It is to be determined at which biaxial strain in the (001) plane a Poisson's ratio of 0.353 ± 0.001 is obtained for CdTe (zinc blende). PBEsol calculations are run in Quantum ESPRESSO 7.5 for this. Runs can be performed at the following settings only: -2, -1, 0, +1 and +2 %.

The first run is made at 0 %, and 0.347 is obtained.

Too low a value is found, but one run does not show the direction. A second run at +1 % gives 0.343.

The value moved away from the target. A run on the other side, at -1 %, gives 0.353.

The result lies close enough to the target, and no further runs are needed. In total, three runs were made.

For reference, all runs are collected below in the order in which they were made.

```
strain (%),Poisson's ratio
0,0.347
1,0.343
-1,0.353
```